The minimum direct gap of Si4SnC5 (P3m1) should reach 2.252 eV, within 0.007 eV. The shear strain between [1-100] and [11-20] needed for this is found from PBE calculations in GPAW. Calculations are available only at the following settings: 0, +1.12, +2.25 and +3.38 %.

A first run is made at 0 %. It gives 2.395 eV.

Because the first setting lay at the limit of the range and the value came out too high, only one side is left to search. The run at +1.12 % gives 2.353 eV.

A linear estimate from the last two runs points to about +3.8 %. The closest setting available is +3.38 %, which gives 2.252 eV.

The target of 2.252 eV is thus met within the tolerance, and the search stops here.